The aim is to find which of 16 crystals of three elements has a bulk modulus of 278 GPa, within 10 GPa. The bulk modulus is calculated with LDA in GPAW, one candidate at a time.

Previous calculations supply the mean nearest-neighbour distance of all candidates, as shown in the table below.

| candidate | mean nearest-neighbour distance (Å) |
|---|---|
| TiTaRh6 (Fm-3m) | 2.69 |
| GaIn3Sb4 (P-43m) | 2.70 |
| HfPtSi (half-Heusler) | 2.60 |
| TaSi3Ge4 (P-43m) | 2.42 |
| KSnP (P6_3mc) | 2.77 |
| Cd2AgAu (Heusler) | 2.83 |
| AlBAs2 (R3m) | 2.16 |
| BaPd2P2 (I4/mmm) | 2.58 |
| LiAlSn (half-Heusler) | 2.73 |
| PbTiO3 (cubic perovskite) | 2.10 |
| TaMoC2 (P-3m1) | 2.20 |
| AlGaAu (half-Heusler) | 2.59 |
| SrCu2Se2 (I4/mmm) | 2.60 |
| Mg3ZnO4 (Pm-3m) | 2.09 |
| Si3SnO8 (Pmmm) | 1.80 |
| TiGaNi2 (Heusler) | 2.49 |

Previous work on crystals of three elements indicates that a larger mean nearest-neighbour distance usually accompanies a lower bulk modulus. This relation helps decide which candidate to try next.

1. Starting with Cd2AgAu, we obtain 126 GPa.
2. To raise the value toward the target, we move to a smaller mean nearest-neighbour distance with TaSi3Ge4, whose mean nearest-neighbour distance is 2.42 Å. Its result is 82 GPa.
3. The calculation for TaSi3Ge4 did not follow the rule of thumb, as its result lies further from the target. The mean nearest-neighbour distance is thus only a rough guide, and the search proceeds. Since the last result is too low, Si3SnO8 is chosen next for its smaller mean nearest-neighbour distance of 1.80 Å. The calculation gives 280 GPa.

This is the crystal the search was looking for, so no further candidates need to be checked.